The question addressed is which biaxial strain in the (001) plane gives FeCoNiPt (Pmmm) a mean nearest-neighbour distance of 2.6084 Å to within 0.0020 Å. The answer comes from a series of PBE calculations in Quantum ESPRESSO. Runs are possible only at the following settings: -0.75, 0, +0.75 and +1.5 %.

The search begins at 0 %, where the calculation gives 2.5831 Å.

The value obtained so far is too low. Because stretching a crystal usually moves its atoms apart, the search moves to +0.75 %, which gives 2.6027 Å.

The last step moved the value in the right direction but not far enough, so the next run goes further, to +1.5 %, and gives 2.6090 Å.

The value is close enough to the target, and the workflow ends the search at this point.